### Tuning the formation energy of GeSeS (Pc) by share of Ge replaced by Sn

The study seeks the share of Ge replaced by Sn at which GeSeS (Pc) has a formation energy of −0.3994 eV/atom, within 0.0020 eV/atom. We run r2SCAN+D3(BJ) in VASP 6.6.1 to find it. Runs are available at 0, 25, 50, 75 and 100 % and at no other setting.

We start at 0 % and obtain −0.3710 eV/atom.

With the first run at an end setting already too high, the search continues in the one direction left open. It tries 50 % and obtains −0.3899 eV/atom.

A straight line through the two latest points meets the target near 75 %. At 75 %, the closest available setting, we obtain −0.4003 eV/atom.

This falls inside the tolerance, and no further run is needed.